This memo records a search for the pressure at which CdS (wurtzite) reaches a basal-plane lattice thermal conductivity at 300 K of 4 W/(m K), give or take 1 W/(m K). All runs use PBEsol in VASP 6.6.1. I can run the calculation at 0, 2, 4 and 6 GPa and at no other setting.

Starting point: 4 GPa, with a result of 7 W/(m K).
The result lies above the target. To see which way the value moves, I made a second run at 0 GPa. It comes out at 14 W/(m K).
A linear estimate from the last two points puts the target near 5.7 GPa. I ran the closest setting, 6 GPa, and got 4 W/(m K).
The result is within tolerance of the target, so no further runs are needed. Total: three runs.